Which of 9 crystals that contain tantalum has an effective hole mass of 1.92 mₑ, within 0.04 mₑ? We calculate the effective hole mass one candidate at a time with LAK in VASP. All calculations start from structures relaxed with PBE. From earlier calculations, the band gap is already known for every candidate:

```
candidate          band gap (eV)
TiTaAlO6 (P4_2nm)           2.59
TiTaGaO6 (P4_2nm)           2.46
TaAg2SbO6 (R-3)             2.35
LuScTa2O8 (I-4)             4.49
Lu2TaNbO8 (C2)              4.15
NaLiTaNbO6 (R3)             3.78
TaPb2BiS6 (C2/m)            0.92
NaLiTaNbS6 (R3)             1.25
ScTa2AlO8 (Imm2)            3.43
```

To pick the next candidate, it helps that in earlier results for crystals that contain tantalum, those with a larger band gap mostly had a larger effective hole mass.

1. The first candidate is TaPb2BiS6, and its effective hole mass comes out as 0.49 mₑ.
2. That is too low, so a crystal with a larger band gap is next: NaLiTaNbO6, whose band gap is 3.78 eV. It gives 2.59 mₑ.
3. The linear estimate from the last two results is a band gap of about 2.87 eV. We take TiTaAlO6, at 2.59 eV the nearest one left, and get 1.94 mₑ.

With that, the crystal we were after is found, after three runs.